### Searching crystals that contain zinc for one with a wanted minimum direct gap

Finding which of the 13 crystals that contain zinc has a minimum direct gap of 0.721 eV, within 0.050 eV, meant calculating the candidates one after the other, which I did with WC in GPAW 26.7.0. The crystal structures themselves had been relaxed beforehand with r2SCAN.

The table below lists the mean atomic mass of each candidate, which was already known.

| candidate | structure | mean atomic mass (u) |
|---|---|---|
| MgZnSeS | P3m1 | 50.2 |
| Zn4AlInO7 | P6_3/mmc | 39.6 |
| Mg3Zn2CdTe6 | P31m | 90.1 |
| Mg2ZnCdTe4 | Cm | 92.1 |
| ZnCd6Te6Se | Cm | 113.2 |
| Zn5HgTe6 | Cm | 107.8 |
| MgZnO2 | Cm | 30.4 |
| CdZnS2 | P3m1 | 60.5 |
| ZnHgS2 | Cm | 82.5 |
| ZnSn2O3 | C2/m | 58.5 |
| Zn2SeS | P-4m2 | 60.4 |
| Zn3SeS2 | Cm | 56.5 |
| ZnSnPbSe4 | I-4 | 101.0 |

Among crystals that contain zinc, a higher mean atomic mass has mostly gone with a smaller minimum direct gap in earlier results, which helped decide which candidate to try.

1. I started with MgZnSeS, whose minimum direct gap came out at 1.760 eV.
2. Since the result was above the target, I moved to ZnCd6Te6Se, with a higher mean atomic mass of 113.2 u, and got 0.493 eV.
3. A straight line through the last two results puts the target at a mean atomic mass of about 101.9 u. Of the crystals left, ZnSnPbSe4 comes nearest, at 101.0 u, and it gave 1.169 eV.
4. On a straight line through the previous two points the target falls at a mean atomic mass of about 109.1 u. Taking the nearest candidate left, Zn5HgTe6 (107.8 u), gave 0.720 eV.

This is therefore the crystal the search was meant to find, reached after four runs.